Selecting from sheets that contain selenium by minimum direct gap

The question was which of 13 sheets that contain selenium had a minimum direct gap of 1.546 eV, within 0.040 eV. The minimum direct gap was calculated for one candidate at a time with vdW-DF-cx in SIESTA 5.4.2. Before the search, the mean nearest-neighbour distance of every candidate was available from earlier work, and these values were tabulated as follows.

| candidate | form | mean nearest-neighbour distance (Å) |
|---|---|---|
| MoTeSe | 2 layers | 2.624 |
| GaSe | turned 180°, Se over Ga | 2.479 |
| In4TeSeS2 | single layer | 2.611 |
| GeSnSe4 | single layer | 2.645 |
| ScSbTe2Se | single layer | 2.864 |
| InSbTe2Se | single layer | 2.924 |
| InSe | 2 layers | 2.677 |
| GaInSe2 | single layer | 2.591 |
| GeSb2Te2Se2 | single layer | 2.884 |
| Ge2SeS | single layer | 2.499 |
| BiSbSe3 | single layer | 2.883 |
| GeSb2Te3Se | single layer | 2.944 |
| MgIn2Se4 | 2 layers | 2.604 |

For sheets that contain selenium, a larger mean nearest-neighbour distance had mostly coincided with a smaller minimum direct gap in earlier results, so candidates were selected with this in mind.

1. First, InSbTe2Se was calculated, with a result of 0.937 eV.
2. To bring the value up, the search moved to a smaller mean nearest-neighbour distance: InSe, with 2.677 Å, gave 1.100 eV.
3. As the result lay below the target, GaSe was taken next for its smaller mean nearest-neighbour distance of 2.479 Å, and it gave 1.558 eV.

It was thus the crystal the search had aimed at, and no further candidates were examined.